Which of 12 crystals that contain aluminium has an effective electron mass of 0.096 mₑ, to within 0.020 mₑ? To answer this, candidates are calculated one after another with r2SCAN in VASP 6.6.1.

The minimum direct gap of each candidate is known from earlier calculations and is listed below.

```
candidate,minimum direct gap (eV)
AlGa2BP4 (Cm),1.38
LaAlO3 (Imma),4.31
InAlN2 (Pmc2_1),1.80
Al8As5P3 (P2),1.80
AlGa2SbAs2 (Pm),0.60
BaZrAl2O6 (P4/mmm),2.54
YAlO3 (P3m1),3.78
AlGaIn3As3P2 (Cm),0.89
AlGa3SbAs3 (Amm2),0.68
AlIn2SbP2 (I-4m2),0.80
Zn2Al3InO8 (Cm),2.78
AlGaIn2As4 (Cm),0.69
```

Earlier results for crystals that contain aluminium show that those with a larger minimum direct gap mostly have a larger effective electron mass. This guides the choice of candidates. The first calculation, for Al8As5P3, gives 0.311 mₑ. This is too high, so a crystal with a smaller minimum direct gap is taken next. The choice is AlGa3SbAs3, with a minimum direct gap of 0.68 eV, and it gives 0.098 mₑ. This crystal therefore meets the target of 0.096 mₑ, and the search concludes after two runs.